### Screening crystals that contain carbon for a crystal with a given density

The question here is which of 11 crystals that contain carbon has a density of 5.518 g/cm³, within 0.200 g/cm³. The density is calculated with PET-OMAD-S in UPET 0.3.1, one candidate at a time. The following table gives the known mean atomic mass for every candidate.

| candidate | structure | mean atomic mass (u) |
|---|---|---|
| NbGaC2 | P3m1 | 46.66 |
| Si5Ge4SnC2 | Pm | 47.81 |
| Ga2CS | P3m1 | 45.88 |
| Si5Ge4C | R3m | 44.30 |
| NbVCN | P-6m2 | 42.47 |
| GePb5C4 | R3m | 115.67 |
| Si5C | P2/m | 25.41 |
| ScC | rock salt | 28.48 |
| Zr2Hf2C3N | I4/mmm | 73.68 |
| LiMoC2 | R-3m | 31.73 |
| TaSi5Ge3C3 | P3m1 | 47.94 |

For crystals that contain carbon, a higher mean atomic mass mostly goes with a higher density, as earlier results show. We use this to choose among the candidates.

For NbGaC2, the first candidate, the result is 5.800 g/cm³.

The result is too high. Following the rule of thumb, we pick Si5Ge4C, which has a lower mean atomic mass of 44.30 u, and obtain 3.904 g/cm³.

Being below the target, this points to a higher mean atomic mass, so we try Ga2CS at 45.88 u. It yields 4.819 g/cm³.

A search of this kind can end without a result, and this one did. The rule that steered the search, together with the values already obtained, places the wanted mean atomic mass between 45.88 u and 46.66 u. None of the remaining candidates lies in that interval, and the closest result, 5.800 g/cm³, belonged to NbGaC2.